### Young's modulus across crystals that contain phosphorus: locating a wanted value

Which of 11 crystals that contain phosphorus has a Young's modulus of 90 GPa, within 6 GPa? We answer this by calculating the Young's modulus with PET-OMat-S in UPET, one candidate after the other. The following table gives the formation energy for each candidate, as obtained in earlier calculations.

```
candidate,structure,formation energy (eV/atom)
In8P3N5,P3m1,0.0720
Ga4SbAs2P,Cm,-0.2728
Al5GaAs3P3,Pmm2,-0.5176
Na2Re2AsP,P4mm,-0.1430
Al5Ga2InAs2P6,P1,-0.4842
ZnCo6P4,P-6m2,-0.5373
Au2As2P,C2/m,-0.0119
CaGaCuP2,I-4m2,-0.5009
TaVP2,P4/mmm,-0.4389
Ta3Nb3P4N2,P1,-0.7435
AlGa5As2P4,Cm,-0.4148
```

Earlier results for crystals that contain phosphorus show that those with a higher formation energy mostly have a lower Young's modulus. This guides which candidate to try next. For the first candidate, TaVP2, the calculation gives 155 GPa. That is too high, so the next candidate has a higher formation energy: Ga4SbAs2P, with −0.2728 eV/atom. It gives 91 GPa. That settles it after two runs: this crystal is the one we were looking for.